Goal: a band gap of 1.61 eV (tolerance 0.10 eV) among 12 crystals that contain sulfur. Method: HSEsol in the unnamed code, one candidate per run. Structural relaxation was done separately, with r2SCAN, before these runs.

The candidates and their known mean atomic mass are as follows.

| candidate | mean atomic mass (u) |
|---|---|
| ZnS (R3m) | 48.72 |
| Yb2SeS (P4/mmm) | 114.28 |
| Zn3SeS2 (P-3m1) | 56.54 |
| In4CdSb4S (R3m) | 109.08 |
| ZnS (wurtzite) | 48.72 |
| Zn2SeS (I-42d) | 60.45 |
| Cd2SeS (I-42d) | 83.96 |
| Hg2SeS (I-42d) | 128.05 |
| CsAgMoS4 (F-43m) | 66.42 |
| Zn3TeS2 (P3m1) | 64.64 |
| Cu2ZnSnS4 (I-4) | 54.93 |
| Yb4SeS3 (Pm-3m) | 108.42 |

Earlier results for crystals that contain sulfur link the two properties: a higher mean atomic mass mostly means a smaller band gap. I pick the candidate accordingly.

I started with ZnS (wurtzite) and obtained 3.30 eV. Since the value exceeds the target, I took Cd2SeS, whose mean atomic mass is higher at 83.96 u. The result was 1.61 eV. That matches the target of 1.61 eV within the tolerance, so this is the crystal I was after.